## Picking a crystal from crystals that contain thallium by its electronic permittivity

Which of 10 crystals that contain thallium had an electronic permittivity of 8.61, within 0.20? To find out, we calculated the electronic permittivity of one candidate at a time, using PBE in Quantum ESPRESSO. Before starting, we collected the minimum direct gap of every candidate from earlier calculations, as shown in the following table.

| candidate | minimum direct gap (eV) |
|---|---|
| VTl3Se4 (I-43m) | 1.6 |
| TlI (zinc blende) | 2.8 |
| NbTl3Se4 (I-43m) | 2.1 |
| KTlCl2 (P-3m1) | 3.7 |
| Tl3BrCl2 (P-6m2) | 2.2 |
| TaTl3Se4 (I-43m) | 2.3 |
| CsTlHBr (P4mm) | 1.8 |
| TlBr (zinc blende) | 3.1 |
| RbTlF4 (P4/mbm) | 2.7 |
| TlCl (zinc blende) | 3.3 |

Among crystals that contain thallium, a larger minimum direct gap had mostly gone together with a lower electronic permittivity in earlier results. This pattern helped us decide which candidate to try.

The first candidate was NbTl3Se4, and its electronic permittivity came out as 7.73.

Since the value was too low, the next candidate needed a smaller minimum direct gap. We took CsTlHBr (1.8 eV), which gave 3.59.

Here the rule of thumb failed: the result for CsTlHBr was further from the target than before. Other things besides the minimum direct gap played a part, so we went on. Since the value was too low, the next candidate needed a smaller minimum direct gap. We took VTl3Se4 (1.6 eV), which gave 8.66.

That was close enough, and we had found the crystal we were after.